Calculations with PET-OMAD-S in UPET 0.3.1 were run for Si2Sn3C3 (Amm2) to find the pressure giving a mean nearest-neighbour distance of 1.9440 Å, within 0.0020 Å. Runs were limited to 0, 3, 6 and 9 GPa, and the answer was sought among these settings only.

At 0 GPa, the first calculation gave 1.9832 Å. So far the value had been too high. It is established that pressure usually brings the atoms closer together, so 6 GPa was chosen for the next run, and it gave 1.9555 Å. A straight line through the last two runs reached the target at about 8.5 GPa. The nearest available setting was 9 GPa, which gave 1.9436 Å. The value fell within the tolerance around the target of 1.9440 Å, which ended the search.